### Maximum gap near the Fermi level across silicon-doped crystals: a screening study

Using PBEsol in VASP, candidates from 12 silicon-doped crystals are calculated one after another to find a maximum gap near the Fermi level of 0.332 eV, within 0.040 eV. The table below lists the distance to the site's neighbours for each candidate, taken from earlier calculations.

```
candidate,crystal structure,defect,mean distance to neighbours (Å)
Ga4As3P,P-43m,"Si-doped, cell of 32 atoms",2.38
AlGa3P4,R3m,"Si-doped, cell of 32 atoms",2.30
AlBPN,R3m,"Si-doped, cell of 28 atoms",1.96
AlGaO3,R3,"Si-doped, cell of 40 atoms",1.83
B6AsP5,Cm,"Si-doped, cell of 36 atoms",2.01
Bi2S2O,–,"Si-doped, sheet, cell of 20 atoms",1.72
Al2InAsP2,P3m1,"Si-doped, cell of 24 atoms",2.42
AlIn3As4,P-43m,"Si-doped, cell of 32 atoms",2.53
Al2InSb2As,P3m1,"Si-doped, cell of 24 atoms",2.46
GaAlP2,P3m1,"Si-doped, cell of 36 atoms",2.39
Ir2SbAsS2,P2_1,"Si-doped, cell of 24 atoms",2.40
Ga3InN4,P3m1,"Si-doped, cell of 32 atoms",1.81
```

In earlier results for silicon-doped crystals, the maximum gap near the Fermi level is mostly smaller where the distance to the site's neighbours is larger. This is used to choose the next candidate.

A first calculation, for Si-doped AlGaO3, yields a maximum gap near the Fermi level of 3.566 eV. With the result too high, Si-doped Al2InSb2As is chosen for its larger distance to the site's neighbours of 2.46 Å. It yields 0.246 eV. Linear estimation from the last two results suggests a distance to the site's neighbours of about 2.44 Å. With 2.42 Å, Si-doped Al2InAsP2 is the nearest candidate left. It yields 0.723 eV. Based on the results so far and the selection rule, the crystal sought should have a distance to the site's neighbours between 2.42 Å and 2.46 Å. None of the candidates not yet tried lies there, so the search closes after three runs without a match. The closest computed value belonged to Si-doped Al2InSb2As: 0.246 eV.